We have been determining, by calculation with LAK in VASP, which biaxial strain in the (100) plane gives SiGeO4 (P-42_1m) a band gap of 4.27 eV to within 0.03 eV. All calculations start from structures that had previously been relaxed with PBEsol. The set of settings we were able to run comprises -1.6, -0.8, 0, +0.8 and +1.6 % and nothing else.

A first run at 0 % yielded 4.09 eV. That was lower than wanted, but one run could not show which way to go, so we probed at +1.6 % as well and found 3.78 eV.

The last two runs, joined by a straight line, point to about -0.93 %. At -0.8 %, the nearest setting we could use, the calculation gave 4.26 eV. Since this is within the tolerance, the search was complete.